For Al2CoCu (P4/mmm), the strain along [100] under uniaxial stress giving a Fermi velocity of 5.78 ×10⁵ m/s, to within 0.02 ×10⁵ m/s, was sought through a series of calculations with PBE in GPAW 26.7.0. Only the settings -1.5, -0.75, 0, +0.75 and +1.5 % were open to calculation.

The run at 0 % came first and gave 6.04 ×10⁵ m/s. With the result too high and no direction yet known, the next run was placed at -0.75 %. It gave 5.93 ×10⁵ m/s.

A linear estimate from the last two runs gave about -1.77 %, and the calculation was therefore made at -1.5 %, the nearest setting, yielding 5.78 ×10⁵ m/s. This met the tolerance, and the search stopped after three runs.